At which number of layers does the electron affinity of CdCl2 (R-3m) come to 3.531 eV, within 0.020 eV? I settle this with PBE0@PBE calculations in GPAW 26.7.0. All structures used here had first been relaxed with PBE+D3(BJ). My calculations are restricted to the settings 1, 2, 3 and 5 layers, so I cannot evaluate any value in between.

My first calculation is at 1 layer, with a result of 3.312 eV.

2 layers is my second choice: the first run sat at one end of the available settings and returned a value that was too low, so the remaining options all lie on one side. The run with 2 layers gives 3.528 eV. With this the target is met, and I close the search after two runs.